**Searching crystals of two elements for a chosen minimum direct gap**

Here we look for a crystal with a minimum direct gap of 4.177 eV, within 0.200 eV, among 12 crystals of two elements. One candidate at a time is calculated with B3LYP using VASP. The structures used here were relaxed beforehand with a different method, PBE. We already know the mean atomic mass of all candidates. It is listed below.

```
candidate    structure  mean atomic mass (u)
MnSe         NiAs type                 66.95
SiO2             Fd-3m                 20.03
TiO2              Pbcn                 26.62
RbI          CsCl type                106.18
YN           rock salt                 51.46
ZrO2              Pbcn                 41.07
SiO2            rutile                 20.03
ZnO        zinc blende                 40.69
AlSb          wurtzite                 74.37
NaI          CsCl type                 74.95
ScN           P6_3/mmc                 29.48
InI          CsCl type                120.86
```

Since earlier results for crystals of two elements show that a higher mean atomic mass mostly comes with a smaller minimum direct gap, the mean atomic mass gives us a hint about where to look.

We begin with SiO2 (rutile). Its calculated minimum direct gap is 7.456 eV. The value lies above the target. A crystal with a higher mean atomic mass is therefore next: AlSb, whose mean atomic mass is 74.37 u. It gives 2.083 eV. A straight line through the last two results puts the target at a mean atomic mass of about 53.19 u. Among the crystals left, YN comes nearest (51.46 u), and it gives 2.062 eV. This time the rule of thumb did not hold: YN took us further from the target. Clearly the mean atomic mass is not the only factor, so we go on. Because the result is too low, we choose ScN, whose mean atomic mass of 29.48 u is lower. Its result is 2.724 eV. That falls short, so the next candidate is TiO2, with a lower mean atomic mass of 26.62 u. Its result is 4.335 eV. This crystal matches the target, which ends the search after five runs.